**Finding the biaxial strain in its plane that gives VAsBr (single layer) a chosen mean nearest-neighbour distance**

For VAsBr (single layer), the mean nearest-neighbour distance should reach 2.4997 Å, within 0.0008 Å. The biaxial strain in its plane needed is found with PBEsol in VASP. The choice is limited to 0, +1, +2 and +3 %, since runs are possible only there.

The search starts at 0 %, which gives 2.4893 Å. The value so far is too low. Since stretching a crystal usually moves its atoms apart, the next setting is +1 %, which gives 2.4941 Å.

Through the last two results, a straight line meets the target at about +2.2 %, so the next run is at +2 %. It gives 2.4998 Å. This meets the target of 2.4997 Å within the tolerance after three runs.